There are 14 crystals that contain fluorine to choose from, and the one wanted has a density of 2.954 g/cm³, to within 0.100 g/cm³. Its density is found by calculations with PBE+SOC in SIESTA, done for one candidate after another. The table below lists the known mean atomic mass for each of the candidates.

| candidate | mean atomic mass (u) |
|---|---|
| BaSrNF (R3m) | 64.49 |
| CsF (P6_3/mmc) | 75.95 |
| Cs2CdHgF6 (Fm-3m) | 69.28 |
| NaF (rock salt) | 20.99 |
| CsCaF3 (cubic perovskite) | 46.00 |
| Ag2F (CdI2 type) | 78.25 |
| NaBrF2 (R-3m) | 35.22 |
| NaClF2 (R-3m) | 24.11 |
| NaIF2 (R-3m) | 46.97 |
| CsF (zinc blende) | 75.95 |
| Li2F (CdI2 type) | 10.96 |
| CsF (rock salt) | 75.95 |
| RbCdF3 (cubic perovskite) | 50.97 |
| CsCdF3 (cubic perovskite) | 60.46 |

Earlier results for crystals that contain fluorine show that those with a higher mean atomic mass mostly also have a higher density. This was used to guide the choice of candidates.

1. The first calculation is for Cs2CdHgF6 and gives 5.919 g/cm³.
2. The value is too high. The next choice is therefore NaBrF2, which has a lower mean atomic mass of 35.22 u, and its result is 2.997 g/cm³.

After two runs, NaBrF2 is found to meet the target, with 2.997 g/cm³.